Finding a crystal with the required density among crystals of space group R-3m

Find which of 12 crystals of space group R-3m has a density within 0.3 g/cm³ of 11.6 g/cm³. Each candidate is calculated in turn, using r2SCAN in VASP.

For every candidate the mean atomic mass is known in advance:

| candidate | mean atomic mass (u) |
|---|---|
| SrGaCu2 | 71.11 |
| Sr4Ca | 78.11 |
| LiVO2 | 22.47 |
| Zn6Bi3As | 109.41 |
| BaZrN2 | 64.14 |
| HfMoC2 | 74.62 |
| AuSn | 157.84 |
| AlFe6Si | 48.77 |
| MgHfN2 | 57.70 |
| CoAgO2 | 49.70 |
| CoRuSi4 | 45.39 |
| LaIr3 | 178.89 |

In earlier results for crystals of space group R-3m, the mean atomic mass and density mostly rise together, a higher mean atomic mass going with a higher density. This shapes the choice.

We begin with Sr4Ca, which gives 2.4 g/cm³.

Too low, so LaIr3 is tried next, with its higher mean atomic mass of 178.89 u. Result: 16.0 g/cm³.

The linear estimate for the mean atomic mass is about 146.28 u. The nearest candidate left is AuSn (157.84 u), giving 11.5 g/cm³.

We have found the crystal matching 11.6 g/cm³, after three runs.